At what biaxial strain in the (001) plane does the minimum direct gap of ZrO2 (Pca2_1) reach 3.92 eV within 0.01 eV? Runs with PBEsol in VASP settle this. Calculations are available only at -3, -2, -1 and 0 %, so the answer must be chosen from these settings.

In the first run, at 0 %, the value obtained is 3.96 eV. The opening run, at the outermost setting, returned a value that is too high. The remaining candidates all lie on one side of it, so -2 % follows, with a result of 3.83 eV. A linear estimate from the last two results puts the target at about -0.6 %, so the run is made at -1 %, the closest setting available, and gives 3.90 eV. With 3.92 eV lying between the results for the adjacent settings -1 % and 0 %, and neither result within the tolerance, no setting qualifies. The result for -1 %, 3.90 eV, is the closest. Linear interpolation suggests about -0.7 % as the setting that would reach the target.